**Finding the biaxial strain in the (010) plane that gives Sr4ZrTi3O12 (Pmmm) a target volume per atom**

Task: find the biaxial strain in the (010) plane at which the volume per atom of Sr4ZrTi3O12 (Pmmm) reaches 12.802 Å³, within 0.020 Å³. Each run calculates the volume per atom with rigid-ion Morse in LAMMPS 22 Jul 2025. Calculations can be run at -0.5, 0, +0.5 and +1 % and at no other settings.

The first run, at 0 %, gives 12.668 Å³. The value is too low, and stretching a crystal usually gives it more volume. The next setting is therefore +1 %, with a result of 12.842 Å³. The target is bracketed by 0 % and +1 %. A run at +0.5 %, in between, gives 12.755 Å³. No setting meets the tolerance. +0.5 % and +1 % are neighbours whose results bracket 12.802 Å³, and the closer of the two is +1 % at 12.842 Å³. Linear interpolation places the target near +0.77 %.